### A survey of crystals that contain boron for a target elastic constant C13

The question is which of 16 crystals that contain boron has an elastic constant C13 of 133.1 GPa, to within 4.0 GPa. The elastic constant C13 is calculated for one candidate at a time with UPET at the PET-MAD-S 1.6 level. For each candidate the volume per atom has been computed before, and the results are set out here.

```
candidate  structure  volume per atom (Å³)
InBAsP          P3m1                  19.3
GePbB12       P4/mmm                  10.2
AlB6P7           R3m                  12.7
AlBP2          P-4m2                  15.8
MoB2          P6/mmm                   8.8
Sc3BN4        I4/mmm                  10.5
Al2BAs3         P3m1                  19.9
VB2           P6/mmm                   7.7
Ga6BSb7          R3m                  27.3
ScBN2            R3m                  10.1
Al5In2BN8       P3m1                  11.1
Al5BP2N4        P3m1                  12.1
LuRuB          P-62m                  14.0
AlB4As2P3        R3m                  14.0
InBSb2          P3m1                  25.5
InBSbN           R3m                  17.4
```

Among crystals that contain boron, a larger volume per atom has generally gone together with a lower elastic constant C13 in earlier results. The search makes use of this.

1. The first candidate is InBSbN, whose elastic constant C13 comes out at 35.4 GPa.
2. The value lies below the target, and MoB2, whose volume per atom of 8.8 Å³ is smaller, is tried next. The result is 153.2 GPa.
3. The two most recent results, taken as lying on a straight line, indicate a volume per atom of approximately 10.3 Å³. GePbB12, with 10.2 Å³, is closest to this and yields 39.3 GPa.
4. A linear estimate places the target at a volume per atom of about 9.0 Å³, and the remaining candidate nearest to it is ScBN2, whose volume per atom is 10.1 Å³. Its result is 129.6 GPa.

The result agrees with the target of 133.1 GPa to within the tolerance, so this crystal is the one required.